# Biaxial strain in the (0001) plane required for a target density in MoSeS (P-6m2)

The question is which biaxial strain in the (0001) plane brings the density of MoSeS (P-6m2) to 6.526 g/cm³, with a tolerance of 0.010 g/cm³. It is answered with LDA calculations in VASP 6.6.1. Results can be obtained for -2.25, -1.5, -0.75 and 0 %, and for no setting in between or beyond.

The search begins at 0 %, which gives 6.302 g/cm³. The last result is too low. Given that stretching a crystal usually lowers its density, the search moves to -0.75 %. This setting yields 6.375 g/cm³. The last two runs define a straight line that meets the target at about -2.30 %. Running at the nearest available setting, -2.25 %, gives 6.525 g/cm³. This meets the target: at -2.25 %, the result is 6.525 g/cm³, after three runs in total.